For HfSn2Se6 (single layer), I look for the share of Se replaced by Te at which the lattice parameter b comes to 21.6269 Å, within 0.0800 Å, using PBEsol in VASP 6.6.1. Keep in mind that the setup allows 0, 16.7, 50, 83.3 and 100 % and nothing else.

The first run, at 50 %, gives 20.9402 Å. That falls short of the target, but one run alone does not show which way to go. At 0 % I get 19.7452 Å. A straight line through the last two runs reaches the target at about 79 %. The nearest setting available is 83.3 %, and it gives 21.4816 Å. The value moves toward the target without reaching it, so I go on to 100 % and get 21.8702 Å. Although 21.6269 Å falls between the results for the neighbouring settings 83.3 % and 100 %, neither of them comes within the tolerance, so the search ends without a match. Of the two, 83.3 % comes closest with 21.4816 Å, and interpolating linearly between them puts the target near 90 %.